What pressure puts the mean nearest-neighbour distance of SiGe (P3m1) at 2.324 Å? Within 0.002 Å is good enough. We try settings one by one with LDA in CP2K. Runs are possible at 0, 1.5, 3, 4.5 and 6 GPa. That's the full list.

Start with 1.5 GPa. It comes out at 2.358 Å.

Our value is too high. Because pressure usually brings the atoms closer together, the next step is 4.5 GPa. It gives 2.334 Å.

Draw a straight line through the last two runs. It hits the target at about 5.8 GPa. The nearest setting we can use is 6 GPa. There we get 2.323 Å.

That is close enough to 2.324 Å. The search is done after three runs.